We wanted to find the strain along [100] under uniaxial stress at which CoNi3O4 (P2/m) had a uniaxial stress of 1.657 GPa, give or take 0.200 GPa. For that we ran PBEsol in VASP 6.6.1. Only the settings -1.5, -0.75, +0.75 and +1.5 % are admissible for the calculations.

Our first try was at −1.5 %, which came out at −2.307 GPa. Since more stretching needs more tensile stress, and our value was too low, we went to −0.75 % next. It came out at −1.167 GPa. The direction was right but the step was too short. The next run, further on at +0.75 %, gave 1.159 GPa. Since the last step had not gone far enough, we went on past it to +1.5 %. That gave 2.297 GPa. In the end no setting worked. The target of 1.657 GPa lay between the results for +0.75 % and +1.5 %, which were neighbours, but neither result fell within the tolerance. The closer one was +0.75 %, with 1.159 GPa. A straight line between the two results reached the target at about +1.08 %.